The goal is to find, among 10 crystals of space group R3m, one with a band gap of 0.27 eV ± 0.06 eV. Each candidate is calculated with PBE+D3 in Quantum ESPRESSO 7.5.

For each candidate, the mean nearest-neighbour distance is already known from previous calculations:

```
candidate  mean nearest-neighbour distance (Å)
GaInS2                                    2.45
AlGaSbAs                                  2.53
AlInP2                                    2.41
Hg2TeSe                                   2.71
MgZnO2                                    1.98
Sb2TeSe2                                  2.92
Zn2TeSe                                   2.50
AlSbP2                                    2.43
Cd2TeSe                                   2.70
GaInSe2                                   2.57
```

For crystals of space group R3m, earlier results link a larger mean nearest-neighbour distance to a smaller band gap in most cases. This trend guides which candidate is tried next. The search begins with Cd2TeSe, whose band gap is 0.19 eV. The value falls short. GaInSe2, with a smaller mean nearest-neighbour distance of 2.57 Å, is tried next and gives 0.29 eV. With this result, the sought crystal is found and the search is complete.